# Ga4AsN3 (P3m1): adjusting strain along [1-100] under uniaxial stress to reach a chosen transverse strain

Task for Ga4AsN3 (P3m1): tune the strain along [1-100] under uniaxial stress until the transverse strain hits −0.83 %, within 0.07 %. All runs use LDA in VASP 6.6.1. The only settings we can calculate are -3, -1.5, +1.5 and +3 %.

The run at −3 % gives 0.70 %. So far the value is too high, and a crystal that is stretched in one direction usually shrinks across it. This points to −1.5 % as the next setting. It gives 0.35 %.

Drawing a straight line through the last two points puts the target near +3.6 %. At +3 %, the nearest option, we obtain −0.79 %. The value is close enough to −0.83 %, so the search closes after three runs.

Here are the runs from this entry, in the order they ran.

```
strain (%),transverse strain (%)
-3,0.70
-1.5,0.35
3,-0.79
```